## Search over biaxial strain in the (0001) plane for a target maximum zone-centre phonon frequency without LO shift of ZrTe2 (CdI2 type)

At which biaxial strain in the (0001) plane does ZrTe2 (CdI2 type) reach a maximum zone-centre phonon frequency without LO shift of 218.6 cm⁻¹, within 0.7 cm⁻¹? This is determined by calculations with PBE+D3(BJ) in GPAW. The permitted settings are -2, -1, 0, +1 and +2 %. No other values can be requested.

The first run, at 0 %, gives 226.4 cm⁻¹. Above target, direction unknown. Next run at −1 %: 229.6 cm⁻¹.

A straight line through the last two runs reaches the target at about +2.4 %. The nearest available setting is +2 %, which gives 218.7 cm⁻¹. With 218.7 cm⁻¹ at +2 %, the target of 218.6 cm⁻¹ is met after three runs.